Ge (P6_3/mmc): setting the in-plane stress by changing the biaxial strain in the (0001) plane

This search looks for the biaxial strain in the (0001) plane at which the in-plane stress of Ge (P6_3/mmc) comes to 1.65 GPa, within 0.30 GPa. Each run uses PBE in CP2K 2026.2. Only the values -2.4, -1.2, +1.2 and +2.4 % can be sampled in the calculations.

The first run, at +2.4 %, gives 3.07 GPa.

The value is too high at this point. We moved to +1.2 %, since more stretching needs more tensile stress. The new value is 1.61 GPa.

The result is within the tolerance, so the search stops. In total we made two runs.